**Which of the crystals that contain germanium has the wanted minimum direct gap**

Problem: find a crystal among 9 crystals that contain germanium with a minimum direct gap of 1.407 eV, within 0.030 eV. Method: calculate the minimum direct gap with HSE06 in VASP 6.6.1, candidate by candidate. The crystal structures were relaxed beforehand with r2SCAN+rVV10.

Below, each candidate is listed with its mean atomic mass, which is known beforehand.

```json
[
  {"candidate": "Sc2Ge2O5", "structure": "P-3m1", "mean atomic mass (u)": 35.02},
  {"candidate": "GaGeTe3", "structure": "P-31m", "mean atomic mass (u)": 105.03},
  {"candidate": "Sc4GeTe6S", "structure": "P-3m1", "mean atomic mass (u)": 87.51},
  {"candidate": "GeSn2Se3S3", "structure": "Cm", "mean atomic mass (u)": 71.46},
  {"candidate": "GeBi3SbSe7", "structure": "P3m1", "mean atomic mass (u)": 114.51},
  {"candidate": "ScGeBi3S7", "structure": "P3m1", "mean atomic mass (u)": 80.75},
  {"candidate": "GeBi4Te7", "structure": "P-3m1", "mean atomic mass (u)": 150.15},
  {"candidate": "GeSe", "structure": "Pnma", "mean atomic mass (u)": 75.80},
  {"candidate": "PdGeTe3", "structure": "C2/m", "mean atomic mass (u)": 112.37}
]
```

Earlier results for crystals that contain germanium show that those with a higher mean atomic mass mostly have a smaller minimum direct gap. This guides the choice.

1. The search starts with Sc4GeTe6S, which gives 1.343 eV.
2. To bring the value up, we pick a crystal whose mean atomic mass is lower: GeSe, at 75.80 u. The result is 1.430 eV.

No further crystals need to be checked, since this one is within the tolerance of the target.